# Crystals of space group C2 selected by their band gap

Using r2SCAN in VASP 6.6.1, we calculate the band gap of 8 crystals of space group C2 one at a time until one reaches 2.90 eV, within 0.10 eV. Earlier calculations give the mean nearest-neighbour distance of each candidate, as listed in the following table.

| candidate | mean nearest-neighbour distance (Å) |
|---|---|
| Ba3CaPd2O6 | 2.2090 |
| Hf3Si3N8 | 1.7932 |
| Cs2GePbO4 | 2.1625 |
| CsRbPdBr3Cl3 | 2.6815 |
| CaMgHN | 2.1802 |
| In4SbAsP2 | 2.6158 |
| Tl3Cu5O4 | 2.0066 |
| ZrWSi2Ge2 | 2.5716 |

Among crystals of space group C2, a larger mean nearest-neighbour distance has mostly gone together with a smaller band gap in earlier results, and the search makes use of this.

Starting with CaMgHN, we obtain a band gap of 2.70 eV.

As the value is too low, the next candidate should have a smaller mean nearest-neighbour distance. For Cs2GePbO4, with 2.1625 Å, the calculation gives 2.84 eV.

The search thus ends with this crystal, which matches the target of 2.90 eV within the tolerance. In total it took two runs.